### Locating a crystal of a given effective hole mass among crystals of space group P-4m2 that contain phosphorus

The target is an effective hole mass of 0.285 mₑ, within 0.009 mₑ, among 13 crystals of space group P-4m2 that contain phosphorus. We evaluate the candidates singly with PBE in VASP 6.6.1.

Each candidate already has a calculated minimum direct gap, shown in the table.

```json
[
  {"candidate": "Ga4P3N", "minimum direct gap (eV)": 0.507},
  {"candidate": "Al2AsP", "minimum direct gap (eV)": 1.490},
  {"candidate": "AlIn5P6", "minimum direct gap (eV)": 0.763},
  {"candidate": "Ga2AsP", "minimum direct gap (eV)": 0.806},
  {"candidate": "B2PN", "minimum direct gap (eV)": 0.477},
  {"candidate": "GaIn5P6", "minimum direct gap (eV)": 0.516},
  {"candidate": "Al2PN", "minimum direct gap (eV)": 1.655},
  {"candidate": "Al4AsP3", "minimum direct gap (eV)": 1.524},
  {"candidate": "AlGaIn2P4", "minimum direct gap (eV)": 1.136},
  {"candidate": "Al3GaSb2P2", "minimum direct gap (eV)": 0.787},
  {"candidate": "Al2Ga4As3P3", "minimum direct gap (eV)": 1.178},
  {"candidate": "AlInP2", "minimum direct gap (eV)": 1.571},
  {"candidate": "Ga4AsP3", "minimum direct gap (eV)": 1.167}
]
```

The choice follows a trend in earlier results for crystals of space group P-4m2 that contain phosphorus: a larger minimum direct gap usually comes with a larger effective hole mass. Our first calculation, on Ga2AsP, returns 0.120 mₑ. The value falls short, so we move to Al2AsP, with a larger minimum direct gap of 1.490 eV. It returns 0.290 mₑ. This crystal meets 0.285 mₑ, and the search concludes.